This section determines the biaxial strain in the (100) plane for which the band gap of AlIn2N3 (Cmc2_1) is 0.379 eV within 0.010 eV. All runs use PBEsol in Quantum ESPRESSO 7.5. Runs are available at 0, +0.75, +1.5 and +2.25 % and at no intermediate or further settings.

The run at 0 % is the first and gives 0.659 eV. The first run used a setting at one end of the available range, and the result was too high. Only settings on one side are therefore left, and +0.75 % was run next. It gave 0.566 eV. Drawing a straight line through the last two points puts the target near +2.26 %. The run at +2.25 %, the nearest available setting, gives 0.374 eV. This meets the target within the tolerance. The search stops here, with three runs made in total.

The following table gives every run described above, in the order performed.

```
strain (%)	band gap (eV)
0	0.659
0.75	0.566
2.25	0.374
```